This search targets a mean nearest-neighbour distance of 2.520 Å (within 0.003 Å) for Al2Cu (antifluorite) by varying the biaxial strain in the (001) plane. All runs use PBE in GPAW. I could only run calculations at -3, -1.5, 0, +1.5 and +3 %, so the answer is restricted to these settings.

A first calculation at 0 % results in 2.507 Å. At this point my result was too low. It is known that stretching a crystal usually moves its atoms apart, so the next setting I chose was +3 %, and it yielded 2.540 Å. The last two runs, joined by a straight line, put the target at roughly +1.2 %. At +1.5 %, the nearest available setting, I find 2.522 Å. This is close enough to 2.520 Å to meet the tolerance, and I stopped there.